# Selecting crystals that contain gallium by their band gap: a worked example

Among 14 crystals that contain gallium, we look for a band gap of 2.235 eV with a tolerance of 0.100 eV. The band gap of each candidate is calculated with LDA in SIESTA 5.4.2, one at a time. Before these calculations, the structures had been relaxed with PBE, which is a different method. The following table shows each candidate with its known mean atomic mass.

\begin{tabular}{lr}
\hline
candidate & mean atomic mass (u) \\
\hline
Mn2GaSi (Pmn2\_1) & 51.9 \\
Al4GaInN6 (R3) & 31.4 \\
GaBP2 (P-4m2) & 35.6 \\
AlGaIn2N4 (Pm) & 47.8 \\
GaAl3N4 (Cm) & 25.8 \\
Al2Ga3In3As8 (P3m1) & 75.4 \\
ScGaAs2 (R3m) & 66.1 \\
GaRu (CsCl type) & 85.4 \\
Al5GaAs6 (C2/m) & 54.5 \\
Al2Ga2Sb3As (Fmm2) & 79.2 \\
AlGaBiP (P1) & 84.2 \\
Ga2CdO4 (spinel) & 45.1 \\
AlGaIn4As6 (C222) & 83.8 \\
Na2LiGaAs2 (Cmce) & 45.4 \\
\hline
\end{tabular}

Earlier results for crystals that contain gallium show that those with a higher mean atomic mass mostly have a smaller band gap. This rule guides the choice of the next candidate.

Starting with GaBP2, we obtain 0.230 eV. This is too low, so the next candidate should have a lower mean atomic mass. We take GaAl3N4, whose mean atomic mass is 25.8 u. It gives 3.494 eV. Linear estimate from the last two results: mean atomic mass about 29.6 u. The nearest remaining candidate, Al4GaInN6 at 31.4 u, gives 2.616 eV. The search stops after three runs without a result. According to the results so far and the guiding rule, the mean atomic mass of the wanted crystal should lie between 31.4 u and 35.6 u. No candidate left untried lies within this interval. The closest value came from Al4GaInN6: 2.616 eV.